This section determines the thickness of a film with (11-20) faces that brings the surface energy of Ti2NCl (P-6m2) to 1.29 J/m², to within 0.01 J/m², using PET-OMAD-S as implemented in UPET. Calculations are available only at the settings 4.5, 6, 7.5 and 9 Å.

A first calculation at 7.5 Å gives a value of 1.15 J/m². The value is below the target, and one result alone does not indicate the direction to go. A second run at 9 Å gives 1.13 J/m². Moving the setting this way made the result worse, so the next run is placed on the other side, at 6 Å, where it gives 1.17 J/m². The last run came closer but fell short, so the setting is moved further, to 4.5 Å. This gives 1.29 J/m². The target is met at 4.5 Å, where the calculation gives 1.29 J/m². This took four runs.